**Biaxial strain in the (0001) plane and the volume per atom of Nb2PbO6 (R3)**

The target was a volume per atom of 14.571 Å³, within 0.030 Å³, for Nb2PbO6 (R3), to be reached by choosing the biaxial strain in the (0001) plane. The calculations were done with PBE in Quantum ESPRESSO. Runs were possible only at -1, -0.5, 0, +0.5 and +1 %.

The first calculation was done at −1 % and gave 14.039 Å³.

The value so far was too low. Since stretching a crystal usually gives it more volume, the next run used 0 %, which gave 14.299 Å³.

The straight line through the two latest points met the target at about +1.05 %. At +1 %, the nearest available setting, the result was 14.578 Å³.

Since this lay within the tolerance, the search was complete.

The following table records every run described above, in order of execution.

| strain (%) | volume per atom (Å³) |
|---|---|
| −1 | 14.039 |
| 0 | 14.299 |
| 1 | 14.578 |